Target for VWO4 (Pmn2_1): a density of 7.580 g/cm³, within 0.020 g/cm³. I vary the biaxial strain in the (010) plane and calculate each setting with PBE in SIESTA. The settings available to me are -1.5, 0, +1.5 and +3 %, and no others.

First run at 0 %: 7.669 g/cm³.
The value so far is too high. Since stretching a crystal usually lowers its density, I moved to +3 %, which gives 7.473 g/cm³.
Drawing a straight line through the last two results, I expect the target near +1.4 %. I run the closest setting, +1.5 %, and get 7.570 g/cm³.
That is inside the tolerance, and I need no further runs.